HSE06@PBE calculations in GPAW are used to find the biaxial strain in the (0001) plane at which SiC (P6_3mc) has a band gap of 2.99 eV, to within 0.01 eV. All geometries come from a prior relaxation with PBEsol. Runs are limited to -2.4, -1.6, -0.8 and 0 %.

At 0 % the calculation gives 3.19 eV. The first run used a setting at one end of the available range, and its value came out too high. Only settings on one side remain, so the next run uses −1.6 %. It gives 3.06 eV. Drawing a straight line through the last two results gives about −2.46 %. −2.4 % is the nearest setting and yields 2.99 eV. That is near enough to 2.99 eV, so the search ends after three runs.

All runs described above are listed below in the order in which they were made.

```
strain (%),band gap (eV)
0,3.19
-1.6,3.06
-2.4,2.99
```